Using PBE+U in VASP, the formation energy is calculated for one candidate after another, in order to find which of 10 crystals that contain zinc reaches −2.347 eV/atom within 0.050 eV/atom.

The following table gives the mean atomic mass of all candidates, as known beforehand.

\begin{tabular}{lrr}
\hline
candidate & structure & mean atomic mass (u) \\
\hline
ZnNiSnO4 & Imma & 43.83 \\
K2Mn4Zn2O7 & P4\_2/mnm & 36.05 \\
MnZn2FeF10 & P2\_1/c & 30.82 \\
Li2ZnFeF7 & Ima2 & 24.37 \\
EuZn3Cu2 & Pnma & 79.20 \\
EuZnSe2 & Pnma & 93.82 \\
Sr2Zn5Co2F18 & P-1 & 35.63 \\
Na4ZnNi3F12 & Im-3m & 28.07 \\
RbMnZnF6 & Imma & 35.53 \\
Zn3FeSi2O8 & P2\_1/c & 31.15 \\
\hline
\end{tabular}

Earlier results for crystals that contain zinc show that those with a higher mean atomic mass mostly have a higher formation energy. This guides the choice of candidates.

1. Starting with ZnNiSnO4, the calculated formation energy is −1.793 eV/atom.
2. The value is too high. Taking Na4ZnNi3F12 next, whose mean atomic mass is 28.07 u and thus lower, gives −2.603 eV/atom.
3. The last two results, joined by a straight line, point to a mean atomic mass of about 33.05 u. The nearest candidate left is Zn3FeSi2O8 (31.15 u), which gives −2.343 eV/atom.

The search is thus complete: this crystal meets the requirement within the tolerance.